# A search over crystals of space group I4/mmm for a chosen value of density

Which of 10 crystals of space group I4/mmm has a density of 2.44 g/cm³, to within 0.20 g/cm³? We calculate the density with LDA in VASP, one candidate at a time. The table below lists the mean atomic mass of each candidate, which is already known.

```
candidate  mean atomic mass (u)
CaC2                       21.4
TlCu2S2                    79.1
SrC2                       37.2
BaO2                       56.4
BaC2                       53.8
Ti3O4                      29.7
YbC2                       65.7
CaS                        36.1
SrMg3                      40.1
MoGe2                      80.4
```

Earlier results for crystals of space group I4/mmm show that those with a higher mean atomic mass mostly have a higher density. We use this to guide the choice.

Our first candidate, CaS, has a density of 2.71 g/cm³. This is too high, so we turn to a crystal with a lower mean atomic mass: Ti3O4, whose mean atomic mass is 29.7 u. It gives 5.20 g/cm³. Contrary to the rule of thumb, Ti3O4 took us further from the target. The mean atomic mass is evidently not the only factor, so we carry on. Since we are above the target, we choose a crystal with a lower mean atomic mass. CaC2, at 21.4 u, gives 2.39 g/cm³. This value is within the tolerance, so this crystal is the one we wanted.